Screening crystals of space group Pm that contain tin by shear modulus

Among 8 crystals of space group Pm that contain tin, we look for one with a shear modulus of 51.22 GPa ± 3.00 GPa. Candidates are calculated one by one with PBE in VASP. The volume per atom of each candidate is known from earlier calculations and listed below.

```
candidate,volume per atom (Å³)
Si2GeSnO8,9.54
Si5GeSn2,24.29
Si5Ge2Sn,22.85
Si4GeSnC2,17.01
Si7SnC8,11.16
Si2Ge3SnN8,12.54
SiGeSn2O8,10.69
Si3Ge2SnN8,12.16
```

The choice uses a trend from earlier results for crystals of space group Pm that contain tin: where the volume per atom is larger, the shear modulus is mostly lower.

Starting with SiGeSn2O8, the calculation gives 105.27 GPa. The result is above the target. A larger volume per atom is needed, so Si4GeSnC2 (17.01 Å³) comes next and gives 76.63 GPa. The last two results give a linear estimate of about 22.62 Å³ for the volume per atom. Among the rest, Si5Ge2Sn (22.85 Å³) is nearest. It gives 51.56 GPa. That is the crystal we were looking for, found after three runs.